We want the biaxial strain in the (100) plane that brings the volume per atom of Al3In2P5 (Imm2) to 22.8 Å³. A deviation of up to 0.1 Å³ is accepted. The runs use GFN1-xTB, in tblite. Bear in mind that the runs are limited to -2, -1, 0, +1 and +2 %.

The first run is at +1 %. It gives 23.6 Å³. So far the value is too high. Since stretching a crystal usually gives it more volume, the search moves to 0 %. The result is 23.3 Å³. A straight line through the last two runs reaches the target at about -1.7 %. The nearest setting available is -2 %. It gives 22.7 Å³. This meets the target of 22.8 Å³. We stop here.